Tuning the formation energy of LuYF6 (Fm-3m) through the share of F replaced by Cl

We look for the share of F replaced by Cl that gives LuYF6 (Fm-3m) a formation energy of −2.552 eV/atom, within 0.090 eV/atom, using PBEsol calculations in GPAW. The available runs cover 0, 33.3, 50, 83.3 and 100 % and nothing in between.

We start at 100 % and obtain −2.258 eV/atom. An extreme setting was tried first, and the result was too high. The settings on the far side of it do not exist, so the search turns to 83.3 %. This run gives −2.543 eV/atom. This result falls inside the tolerance, and the search stops here.